## Matching a set band gap among crystals of space group Immm that contain oxygen

This search covers 11 crystals of space group Immm that contain oxygen. It seeks a band gap of 2.33 eV (tolerance 0.10 eV) and calculates it with r2SCAN in VASP for one candidate at a time. The table lists the formation energy of every candidate, taken from earlier calculations.

| candidate | formation energy (eV/atom) |
|---|---|
| Mo3PbO8 | -1.84 |
| Zr2HfSiO8 | -3.45 |
| Ir3SnO8 | -1.12 |
| La2TaN3O | -2.07 |
| SiGeSn2O8 | -2.05 |
| Y2TaN3O | -2.01 |
| Zr4HfO10 | -3.77 |
| Sc2TaN3O | -1.74 |
| Hf3SiO8 | -3.54 |
| Hf2SiSnO8 | -3.05 |
| RuGe3O8 | -1.69 |

Earlier results for crystals of space group Immm that contain oxygen show that those with a higher formation energy mostly have a smaller band gap. This guides the choice here.

The search starts with Hf2SiSnO8, which gives 3.39 eV. Too high. Next comes SiGeSn2O8, with a higher formation energy of -2.05 eV/atom, giving 2.28 eV. This is the crystal the search was for, and no further candidate is checked.